# Screening of crystals of three elements for a target volume per atom

The question addressed is which of 14 crystals of three elements has a volume per atom of 15.851 Å³, within 0.600 Å³. The volume per atom is calculated one candidate at a time with MACE-MPA-0+D3(BJ) in MACE. The following table gives the mean atomic mass, already known, for each candidate.

| candidate | mean atomic mass (u) |
|---|---|
| Sr2In2O5 (Ima2) | 53.9 |
| P2TeO8 (C2/m) | 28.9 |
| ZnCdSe2 (R3m) | 83.9 |
| GaIn5N6 (P3m1) | 60.7 |
| ZrHfO4 (Cmmm) | 55.6 |
| LuGaO3 (R32) | 58.5 |
| Hg2TeSe (R3m) | 151.9 |
| Al2CS (R3m) | 24.5 |
| Al3B5N8 (Amm2) | 15.4 |
| SnSiO4 (C222_1) | 35.1 |
| Mg3AsP (P-42m) | 35.8 |
| ZnAl2O4 (spinel) | 26.2 |
| BaClF (P4/nmm) | 63.9 |
| MgZn2S3 (P3m1) | 41.9 |

Earlier results for crystals of three elements show that those with a higher mean atomic mass mostly have a larger volume per atom. This trend is used to guide the choice of candidates.

A first calculation was made for ZnCdSe2, giving 25.706 Å³.

That is too high, so the next candidate should have a lower mean atomic mass: SnSiO4, with a mean atomic mass of 35.1 u. It gives 15.959 Å³.

With this result, the crystal sought is identified, and the search is stopped.